The aim of this search is the strain along [100] under uniaxial stress that brings the volume per atom of CaPbBi2 (P4/mmm) to 30.679 Å³ within 0.004 Å³. All runs use r2SCAN in GPAW. Runs are possible only at -0.5, 0, +0.5 and +1 %, so the answer has to come from these settings.

I started at 0 %, which gives 30.652 Å³. The value so far was too low. Since stretching a crystal usually gives it more volume, I moved to +0.5 %, on the side this points to, and obtained 30.681 Å³. Since this is within the tolerance, no further runs were needed.